The band gap of 8 crystals that contain cadmium is calculated one by one with PBE in GPAW until one comes within 0.08 eV of 0.45 eV. All structures used here had first been relaxed with PBEsol. The following table lists the candidates and their mean atomic masses, which are already known.

| candidate | structure | mean atomic mass (u) |
|---|---|---|
| CdTiO3 | R3c | 42 |
| MgCd5S6 | P3m1 | 65 |
| Cd4HgTe5 | Imm2 | 129 |
| CdHgTeSe | Amm2 | 130 |
| ZnCdGeO4 | Imma | 45 |
| CdTe | I-4m2 | 120 |
| CeIn3Cd2Rh | P-4m2 | 116 |
| BeCdSeS | R3m | 58 |

Since earlier results for crystals that contain cadmium show that those with a higher mean atomic mass mostly have a smaller band gap, the mean atomic mass of each candidate offered a guide to where its band gap would lie. The first candidate is CdTiO3, and its band gap comes out as 2.56 eV. With the value too high, a candidate with a higher mean atomic mass follows. Cd4HgTe5, whose mean atomic mass is 129 u, gives 0.43 eV. This crystal is the one that was looked for, and the search ends after two runs.